Target: a uniaxial stress of 0.595 GPa for BaHfGe2Cl (Cc), to within 0.100 GPa, by varying the strain along [100] under uniaxial stress. Calculations were done with PBE in CP2K 2026.2. We can carry out calculations at -2.4, -1.2, +1.2 and +2.4 %, and at no other settings.

Starting at -2.4 %, we obtain -1.133 GPa. Because more stretching needs more tensile stress, a result that is too low calls for a move towards +1.2 %. That run gives 0.547 GPa. That meets the tolerance, and the search finishes after two runs.